## The ionisation energy across films with (11-20) faces and the choice of a candidate

We search 10 films with (11-20) faces for a crystal with an ionisation energy of 5.2 eV, accepting deviations up to 0.1 eV. Each candidate is calculated separately with PBEsol in SIESTA. Before these calculations, the crystal structures had been relaxed with PBE.

The following table lists the band gap of each candidate, as known from earlier calculations.

| candidate | crystal structure | film | band gap (eV) |
|---|---|---|---|
| Cs2PtI3Cl3(11-20) | R3m | 8.0 Å | 1.30 |
| GaAlP2(11-20) | P3m1 | 7.8 Å | 1.73 |
| AlInCdO4(11-20) | R3m | 8.4 Å | 1.09 |
| In5SbAsP3(11-20) | R3m | 8.7 Å | 1.02 |
| CsKPtBr3Cl3(11-20) | R3m | 3.7 Å | 1.83 |
| GaAlAs2(11-20) | P3m1 | 10.1 Å | 1.37 |
| Al2In3As4P(11-20) | R3m | 6.3 Å | 0.51 |
| MgZnO2(11-20) | P3m1 | 8.2 Å | 2.01 |
| GaInP2(11-20) | P3m1 | 6.1 Å | 1.09 |
| GaInAsN(11-20) | P3m1 | 5.6 Å | 0.25 |

Since earlier results for films with (11-20) faces show a higher ionisation energy mostly accompanying a larger band gap, this relation serves as a guide in the search.

The search starts with MgZnO2(11-20), whose ionisation energy is calculated to be 5.4 eV. Since the result lies above the target, we turn to a crystal with a smaller band gap, namely GaAlP2(11-20) at 1.73 eV. It gives 5.6 eV. Contrary to the guiding rule, GaAlP2(11-20) moved the result away from the target, indicating that more than the band gap is involved. We continue with the remaining candidates. Because the last result is too high, we move to Cs2PtI3Cl3(11-20), whose band gap of 1.30 eV is smaller. The calculation yields 5.7 eV. The result for Cs2PtI3Cl3(11-20) moved away from the target, contrary to the rule of thumb, so the band gap is evidently not the only factor. The search continues nonetheless. Since the result lies above the target, we turn to a crystal with a smaller band gap, namely Al2In3As4P(11-20) at 0.51 eV. It gives 5.1 eV. Since the value falls inside the tolerance, the search ends here with this crystal as the one sought.